A crystal with a substitution energy of -1.932 eV, to within 0.070 eV, is to be found among 12 barium-doped crystals. Each candidate is calculated in turn with PBEsol in GPAW.

Earlier calculations provide the change in volume per atom of every candidate. The values are shown below.

| candidate | crystal structure | defect | change in volume (%) |
|---|---|---|---|
| SrSi2 | P4_132 | Ba-doped, cell of 48 atoms | 0.6 |
| CsKH2F4 | I422 | Ba-doped, cell of 32 atoms | 7.1 |
| Cs3RbF4 | Pm-3m | Ba-doped, cell of 32 atoms | 3.5 |
| KMgP | P4/nmm | Ba-doped, cell of 24 atoms | 0.4 |
| K3LiGe4 | Pnma | Ba-doped, cell of 32 atoms | -0.9 |
| SrB4S7 | Pmn2_1 | Ba-doped, cell of 48 atoms | 0.9 |
| Rb2SnBr6 | Fm-3m | Ba-doped, cell of 36 atoms | -1.5 |
| LaCeFe2Si2 | P4mm | Ba-doped, cell of 24 atoms | 2.4 |
| Sr3CaSe4 | Pm-3m | Ba-doped, cell of 32 atoms | 1.3 |
| La2CuSi3 | P-6m2 | Ba-doped, cell of 24 atoms | 2.0 |
| CaH2 | Pnma | Ba-doped, cell of 24 atoms | 6.8 |
| SrAl4 | I4/mmm | Ba-doped, cell of 25 atoms | 1.1 |

For barium-doped crystals, earlier results indicate that the change in volume per atom and the substitution energy mostly rise together. Candidates were therefore chosen on this basis.

For the first candidate, Ba-doped CaH2, a value of 0.756 eV is found. A crystal with a smaller change in volume per atom is required, as the last value is too high. Ba-doped Rb2SnBr6, whose change in volume per atom is -1.5 %, yields -1.885 eV. The target -1.932 eV is thereby met, so this crystal was taken as the one looked for.